Which of 10 sheets that contain gallium has a minimum direct gap of 1.659 eV, within 0.030 eV? The minimum direct gap is calculated with rev-vdW-DF2 in VASP 6.6.1, one candidate at a time. The mean nearest-neighbour distance of the candidates, taken from earlier calculations, is listed below.

<table>
<tr><th>candidate</th><th>form</th><th>mean nearest-neighbour distance (Å)</th></tr>
<tr><td>Ga2InTeSe2</td><td>2 layers</td><td>2.5556</td></tr>
<tr><td>Ga2InSe3</td><td>2 layers</td><td>2.5246</td></tr>
<tr><td>GaInS3</td><td>single layer</td><td>2.3485</td></tr>
<tr><td>Ga3In3Te2Se4</td><td>single layer</td><td>2.5854</td></tr>
<tr><td>GaInTeSe</td><td>single layer</td><td>2.6054</td></tr>
<tr><td>GaIn3Se4</td><td>2 layers</td><td>2.5962</td></tr>
<tr><td>GaSb3Te2SeS3</td><td>single layer</td><td>2.6698</td></tr>
<tr><td>Ga2TeSe</td><td>single layer</td><td>2.5203</td></tr>
<tr><td>GaIn3Se3S</td><td>single layer</td><td>2.5586</td></tr>
<tr><td>GaInSe2</td><td>single layer</td><td>2.5797</td></tr>
</table>

Earlier results for sheets that contain gallium show that those with a larger mean nearest-neighbour distance mostly have lower values of minimum direct gap. This guides the choice.

Calculated first, GaIn3Se4 gives 0.989 eV. That is too low, so a crystal with a smaller mean nearest-neighbour distance comes next: Ga2TeSe, with 2.5203 Å. It gives 1.160 eV. The value is too low, so GaInS3 is tried next for its smaller mean nearest-neighbour distance of 2.3485 Å. It gives 1.999 eV. For a target of 1.659 eV, the search rule and the results so far narrow the mean nearest-neighbour distance to between 2.3485 Å and 2.5203 Å. No untried candidate lies in this interval, so the search stops here. The closest result remains 1.999 eV, for GaInS3.